## Choosing the thickness of a film with (111) faces that gives PdRu3 (Cu3Au type) a target mean nearest-neighbour distance

At which thickness of a film with (111) faces does PdRu3 (Cu3Au type) reach a mean nearest-neighbour distance of 2.623 Å, within 0.004 Å? This is answered with r2SCAN+rVV10 calculations in the unnamed plane-wave code. Only the settings 4.4, 8.7, 13.1 and 17.5 Å are available for calculation.

At 4.4 Å, the first run yields 2.555 Å.

At the starting setting, which lies at one end of the range, the value came out too low. All remaining candidates lie on one side of this setting. Of these, 13.1 Å was run next. Its result is 2.621 Å. This is within the tolerance. The search is complete.